## The density of SnO2 (P4_2/nmc) as a function of the share of Sn replaced by Zr

The question is at which share of Sn replaced by Zr the density of SnO2 (P4_2/nmc) reaches 7.111 g/cm³, within 0.030 g/cm³. Calculations with rigid-ion Morse in LAMMPS provide the answer. Only the settings 0, 25, 50 and 75 % can be examined, as the runs are restricted to these values.

The search begins at 75 %, where the value is 6.507 g/cm³. With the first run placed at one end of the range of settings and its result too low, the remaining candidates all lay on one side, and the following run, at 50 %, gave 6.723 g/cm³.

According to a linear estimate from the last two runs, the target lies near 5 %. At 0 %, the nearest setting available, the calculation yields 7.091 g/cm³. This is close enough to the target of 7.111 g/cm³, and the search ended after three runs.

The complete series of runs, in the order in which it was carried out, is given in the following table.

```
share replaced (%),density (g/cm³)
75,6.507
50,6.723
0,7.091
```